The task is to find, among 15 crystals that contain sulfur, one with a bulk modulus of 100 GPa, to within 2 GPa. Each candidate needs its own SevenNet-l3i5+D3(BJ) calculation in SevenNet. The table below lists the formation energy of each candidate, taken from earlier calculations.

| candidate | formation energy (eV/atom) |
|---|---|
| ZnS (wurtzite) | -0.87 |
| LuNbS6 (Pm) | -1.13 |
| LiBiSCl2 (Cmcm) | -1.23 |
| Al6Cd4SO12 (I-43m) | -2.35 |
| Cd3Hg3Se5S (P3m1) | -0.37 |
| Sn3SeS5 (P3m1) | -0.51 |
| Sn4SeS7 (Pm) | -0.51 |
| CSO (R3m) | -0.53 |
| Mg8TeSeS6 (Cm) | -1.36 |
| Sc2AlGaS6 (Cm) | -1.43 |
| Bi4SeS5 (Pm) | -0.46 |
| Ga4TeSeS2 (P3m1) | -0.53 |
| GaIn5Se5S (P3m1) | -0.50 |
| Bi4Se5S (Pm) | -0.41 |
| Zn7HgSe2S6 (Cm) | -0.72 |

We pick candidates with a simple rule that holds for crystals that contain sulfur: a higher formation energy usually comes with a lower bulk modulus.

First you compute Bi4SeS5 and get 37 GPa. The result lies below the target. You move to a lower formation energy and pick Al6Cd4SO12 (-2.35 eV/atom), which yields 101 GPa. That matches the target of 100 GPa, and the search ends after two runs.